**TaWCN (Pmm2): finding the strain along [001] under uniaxial stress that gives the wanted mean nearest-neighbour distance**

At what strain along [001] under uniaxial stress does the mean nearest-neighbour distance of TaWCN (Pmm2) reach 2.2067 Å, within 0.0010 Å? We answer this with PBE calculations in VASP. Keep the available settings in mind. They are -1.5, 0, +1.5 and +3 %, and nothing in between.

The first run, at 0 %, gives 2.2047 Å.

The last value was too low. Since stretching a crystal usually moves its atoms apart, the right move is toward +3 %. The result there is 2.2155 Å.

The target is somewhere between the runs at 0 % and +3 %. We pick +1.5 % from that range. The result is 2.2099 Å.

Neither 0 % nor +1.5 % gives a result within the tolerance. These two settings sit next to each other, and 2.2067 Å lies between what they give. So there is no setting left to try. The nearest result comes from 0 %: 2.2047 Å. Joining the two results with a straight line gives about +0.6 % for the target.